**A search of crystals of space group P-42_1m for a given shear modulus**

The task is to find, among 11 crystals of space group P-42_1m, one with a shear modulus of 27.2 GPa, within 3.0 GPa. Candidates are calculated one by one with SevenNet-0 in SevenNet. The table lists the formation energy of each candidate from earlier calculations.

```
candidate   formation energy (eV/atom)
MgBi2O6                          -1.19
Y2Si3P4O3                        -1.49
Y2Si3As4O3                       -1.34
HfGeO4                           -2.55
TiSiO4                           -2.77
PtIrO4                           -0.64
TlBiF4                           -2.20
MgSb2O6                          -1.68
MgAs2O6                          -1.48
MgTa2O6                          -2.88
TiRuO4                           -1.99
```

For crystals of space group P-42_1m, formation energy and shear modulus mostly move in opposite directions in earlier results. A higher formation energy thus points to a lower shear modulus. This rule is limited to crystals of space group P-42_1m.

First comes Y2Si3As4O3. The calculated shear modulus is 16.9 GPa. Since the result is too low, the next choice is Y2Si3P4O3, with a lower formation energy of -1.49 eV/atom. The calculation gives 28.0 GPa. This crystal meets the target. No further candidates are needed.